Screening crystals of space group P4/mmm that contain oxygen by maximum zone-centre phonon frequency without LO shift

Candidates from a set of 10 crystals of space group P4/mmm that contain oxygen are calculated one at a time with PBE in the unnamed code, until one shows a maximum zone-centre phonon frequency without LO shift of 515 cm⁻¹ within 20 cm⁻¹.

For each candidate, the bulk modulus is known from earlier calculations and appears in the table below.

| candidate | bulk modulus (GPa) |
|---|---|
| BaSnSeO2 | 76 |
| Yb2SO | 78 |
| SrCaGe2O6 | 161 |
| La2YAl3O9 | 194 |
| YCd4PO4 | 87 |
| BaSrNb2O6 | 172 |
| Ba2SrHf3O9 | 156 |
| WSO6 | 160 |
| NbRuPb2O6 | 173 |
| Sr2ZrMnO6 | 159 |

Among crystals of space group P4/mmm that contain oxygen, a higher bulk modulus mostly goes with a higher maximum zone-centre phonon frequency without LO shift in earlier results. We use this trend to choose the next candidate.

A first calculation for La2YAl3O9 gives 791 cm⁻¹. Being above the target, this points to a crystal with a lower bulk modulus, and Ba2SrHf3O9, at 156 GPa, yields 752 cm⁻¹. To bring the value down, we select YCd4PO4, whose bulk modulus of 87 GPa is lower, and obtain 446 cm⁻¹. Search terminated without result. From the results so far and the search rule, the sought crystal should have a bulk modulus between 87 GPa and 156 GPa. None of the untried candidates falls in this interval. Closest value obtained: 446 cm⁻¹, for YCd4PO4.